The question was which of 12 crystals of space group I-4m2 has a maximum zone-centre phonon frequency without LO shift of 522 cm⁻¹, within 20 cm⁻¹. The maximum zone-centre phonon frequency without LO shift was calculated with PET-OMat-S in UPET, for one candidate at a time. For each candidate the bulk modulus was known beforehand from earlier calculations, as shown in the following table.

| candidate | bulk modulus (GPa) |
|---|---|
| Ga2TlAs3 | 53 |
| Al3As2P | 72 |
| Al3SbAs2 | 60 |
| Mg5Se3S2 | 49 |
| Si6SnC7 | 192 |
| HfSi2C3 | 180 |
| CdNi4HgO8 | 121 |
| TiAlAgRu | 155 |
| CoNi2Pd | 172 |
| TiSiO4 | 203 |
| Ga2InBi3 | 33 |
| TaSi2C3 | 196 |

Among crystals of space group I-4m2, earlier results indicate that the maximum zone-centre phonon frequency without LO shift is mostly higher where the bulk modulus is higher. This served as a guide in the search.

First, Si6SnC7 was calculated, with a result of 885 cm⁻¹.

To bring the result down, CdNi4HgO8 was taken next, as its bulk modulus of 121 GPa is lower. It gave 614 cm⁻¹.

The result exceeded the target, and Al3As2P, whose bulk modulus was 72 GPa, was chosen for its lower bulk modulus. It gave 418 cm⁻¹.

The search has been stopped without a match. From the results so far and the rule that guided the search, the wanted crystal should have a bulk modulus between 72 GPa and 121 GPa, but none of the untried candidates falls in that range. The closest result was that of CdNi4HgO8, with 614 cm⁻¹.